Among 14 films that contain arsenic, one with an ionisation energy of 5.84 eV, within 0.04 eV, is sought. Candidates are calculated one at a time with PBEsol in GPAW 26.7.0. Before these calculations, the structures were relaxed with PBE.

Earlier calculations supply the band gap of the candidates, which the table below collects.

```
candidate,crystal structure,film,band gap (eV)
GaIn4As5(100),Imm2,8.6 Å,0.90
Al3Ga2As5(100),–,"8 Å, As at the surface",1.12
Tl2Ag2AsCl(100),Pmn2_1,9.2 Å,0.53
Al6Ga4As5P5(100),–,"8 Å, P at the surface",1.20
Cd2AsBr(11-20),P3m1,6.7 Å,1.10
GaInAs2(11-20),P3m1,8.4 Å,1.11
Al2AsP(11-20),P3m1,4.0 Å,2.05
AlGaInAs3(010),Imm2,8.3 Å,1.02
Ga2AsP(11-20),P3m1,7.9 Å,1.57
GaIn2Sb2As(010),Cm,9.0 Å,0.85
AlGa2As2P(010),Imm2,8.0 Å,1.06
CdSiAs2(110),I-42d,8.5 Å,0.82
LiCdAs(110),half-Heusler,6.7 Å,0.53
Al3SbAs2(11-20),P3m1,8.3 Å,0.89
```

For films that contain arsenic, earlier results show that a larger band gap mostly goes with a higher ionisation energy, and this guides the choice.

For CdSiAs2(110), the first candidate, the ionisation energy comes out as 5.14 eV. This result is too low, so a crystal with a larger band gap is taken next: Ga2AsP(11-20), with a band gap of 1.57 eV. It gives 5.33 eV. Since the result is too low, Al2AsP(11-20) is taken next, with its larger band gap of 2.05 eV. It gives 5.85 eV. This is the crystal in question, and no further candidates need be examined.